We want the biaxial strain in the (110) plane that brings the in-plane stress of TiCo3 (Cu3Au type) to 8.4 GPa. A deviation of up to 1.0 GPa is accepted. The runs use PET-OMat-S, in UPET 0.3.1. Only a fixed set of settings is allowed: -3, -1.5, +1.5 and +3 %.

At -3 %, the starting point, the value is -12.6 GPa. The result so far is too low. Physics gives a guide here: more stretching needs more tensile stress. Following it, we choose +1.5 % and obtain 5.0 GPa. From the last two runs, a linear estimate gives roughly +2.4 %. The closest setting we can use is +3 %. There the value is 8.9 GPa. That lies within the tolerance. The search is complete after three runs.